To find which of 13 crystals of space group P-6m2 that contain silicon has a density of 8.00 g/cm³, within 0.40 g/cm³, we run PBEsol calculations in the unnamed code on one candidate at a time. We already have the mean atomic mass for all of them, as listed below.

```
candidate	mean atomic mass (u)
MgCo6Si2Ge4	56
Y2Sc2Si3	50
Ti12In2SiSn	59
SiGeO4	27
W2SiB	102
Ru3MoSi4	64
Ti6AlSiC4	33
ZrWSi2	83
Mo2SiP	63
Ir4SiGe	145
SrMgSi	47
SrAlSi	48
Si2GeSn	62
```

We can use a trend from earlier results: in crystals of space group P-6m2 that contain silicon, a higher mean atomic mass usually comes with a higher density.

The calculation for Ir4SiGe, the first candidate, gives 17.36 g/cm³.

To come down, we choose ZrWSi2, whose mean atomic mass is lower, at 83 u. Its result is 8.09 g/cm³.

That matches 8.00 g/cm³ closely enough, and we have found our crystal.